The minimum direct gap of crystals that contain aluminium: looking for a match

The task is to find, among 10 crystals that contain aluminium, a crystal with a minimum direct gap of 2.99 eV give or take 0.10 eV. We work through the candidates one by one, using PBE in CP2K. The atomic positions and cell shapes were relaxed in advance, using PBEsol.

Here is the mean atomic mass of each candidate, known before the search begins.

```
candidate,structure,mean atomic mass (u)
AlInCu2O4,C2/m,41.6
ScAlMgO4,R3m,22.9
Al6GaSb7,I-4m2,77.4
BaAlSiH,P3m1,48.4
Al2B3N5,C2,15.6
Ba3AlAs3,Cmce,94.8
ScAlGa2N4,P-42m,33.4
ScAl2InO6,Cm,31.0
AlGa2InO6,R3,37.7
AlIn3P4,R3m,61.9
```

Earlier results show that, for crystals that contain aluminium, the minimum direct gap is mostly smaller where the mean atomic mass is higher. This is the rule we use to pick candidates. We begin with Al2B3N5, which gives 3.85 eV. That is too high, so next we take a crystal with a higher mean atomic mass: ScAl2InO6, whose mean atomic mass is 31.0 u. It gives 3.52 eV. Joining the last two results with a straight line points to a mean atomic mass of about 55.7 u. Among the remaining crystals, AlIn3P4 is closest with 61.9 u. It yields 1.06 eV. A linear estimate from the last two results suggests a mean atomic mass of roughly 37.7 u. AlGa2InO6, with 37.7 u, is the nearest candidate left, and its result is 2.73 eV. A straight line through the last two results puts the target at a mean atomic mass of about 33.9 u. Of the candidates left, ScAlGa2N4 comes nearest (33.4 u), and it gives 2.92 eV. This crystal matches the target of 2.99 eV, so the search ends after five runs.